Finding the biaxial strain in the (001) plane that gives Al2Ga3As5 (I-4m2) the wanted band gap

We look for the biaxial strain in the (001) plane that gives Al2Ga3As5 (I-4m2) a band gap of 0.79 eV, within 0.02 eV, using PBEsol calculations in VASP. The settings that can be run are -2, -1, 0, +1 and +2 %, and nothing in between.

Starting at -2 %, the result is 1.01 eV. Since the starting setting was an extreme one and its result came out too high, the search can only move in one direction. Trying 0 % gives 0.93 eV. Since the last step did not go far enough, we continue to +2 % and get 0.63 eV. From a linear estimate based on the last two runs, the target lies near +0.9 %. The closest setting we can use is +1 %, giving 0.78 eV. With this, the result is within the tolerance and we stop after four runs.

For reference, here are the runs just described, listed in the order in which they were done.

| strain (%) | band gap (eV) |
|---|---|
| -2 | 1.01 |
| 0 | 0.93 |
| 2 | 0.63 |
| 1 | 0.78 |